### Dependence of the band gap of SiO2 (P6_222) on biaxial strain in the (11-20) plane

At which biaxial strain in the (11-20) plane does SiO2 (P6_222) reach a band gap of 7.501 eV, within 0.010 eV? This is determined by calculations with HSE06 in VASP. The calculations use structures previously relaxed with LDA. Calculations are available only at 0, +1, +2 and +3 %.

At 0 %, the first calculation yields 7.559 eV. After the first run, at a boundary setting, the value exceeded the target. The search continues on the one remaining side with +1 %, which yields 7.494 eV. The result matches 7.501 eV within the tolerance. The search ends after two runs. Interpolating between the calculated points gives about +0.89 % for exactly 7.501 eV.